This section seeks, among 14 crystals of space group C2, one whose effective electron mass is 0.51 mₑ within 0.02 mₑ. Each candidate is calculated in turn with r2SCAN in the unnamed code. From earlier calculations, the minimum direct gap is available for every candidate. These values appear in the table that follows.

```
candidate      minimum direct gap (eV)
MgSi2SnO7                          4.4
Mg2Cd2HgTeSe4                      1.4
Zn6TeS5                            2.2
Ga2Cu2Te3S                         0.8
Sc4AlInN6                          2.1
Zn2Cd3Sn3O8                        1.3
LuInSi2O7                          4.2
Si4Se7S                            3.0
Si3CO8                             6.7
NaLiIn4Ag2S8                       1.6
In2Cu2Te3S                         0.4
Cu2B2SeS3                          1.8
CdSi2SnO7                          3.8
Sn4Se7S                            1.8
```

For crystals of space group C2, earlier results indicate that a larger minimum direct gap usually comes with a larger effective electron mass. The search uses this as a guide. The first candidate is Sn4Se7S, with an effective electron mass of 0.28 mₑ. To bring the value up, the next candidate is CdSi2SnO7, whose minimum direct gap is larger at 3.8 eV. The result is 0.38 mₑ. Drawing a straight line through the last two results places the target near a minimum direct gap of 6.4 eV. The closest remaining candidate is Si3CO8, with 6.7 eV, which yields 0.52 mₑ. Here the tolerance is met, and this crystal is the one that was looked for.